Goal: pick, from 14 crystals of three elements, a crystal with a band gap of 0.99 eV within 0.20 eV. The band gap comes from PBE+D3 runs in VASP 6.6.1, one candidate at a time. Before these runs, PBE+D3(BJ) relaxes each crystal structure. We have the mean atomic mass for all candidates in advance, as listed here.

| candidate | mean atomic mass (u) |
|---|---|
| MgCdI4 (P2_1/m) | 107 |
| Al2SeS (P6_3mc) | 41 |
| Ga6Se5S (Cm) | 70 |
| LaCeTe6 (Amm2) | 131 |
| Zn2BrCl3 (P3m1) | 53 |
| Bi4Te5Se (Pm) | 155 |
| AlB5P6 (Amm2) | 22 |
| HgBiO2 (C2/m) | 110 |
| TlHg3O2 (Pmma) | 140 |
| SbSBr (Pnma) | 78 |
| Sb2Te2Se (R3m) | 116 |
| CaMg3Cl8 (C2/m) | 33 |
| CaMgCl4 (C2/m) | 34 |
| In6Se5S (Cm) | 93 |

For crystals of three elements, earlier results link a higher mean atomic mass to a smaller band gap in most cases, and the search follows this trend.

Starting with LaCeTe6, we obtain 0.00 eV. The value undershoots, so we select MgCdI4, whose mean atomic mass of 107 u is lower. This gives 2.45 eV. From the last two results, a linear estimate gives a mean atomic mass of about 121 u. The closest candidate left is Sb2Te2Se (116 u), which gives 0.16 eV. Fitting a straight line to the last two points gives a mean atomic mass of roughly 113 u. Of the remaining crystals, HgBiO2 comes closest at 110 u. It yields 1.12 eV. That result matches the target within the tolerance, and this crystal is the one the search looks for.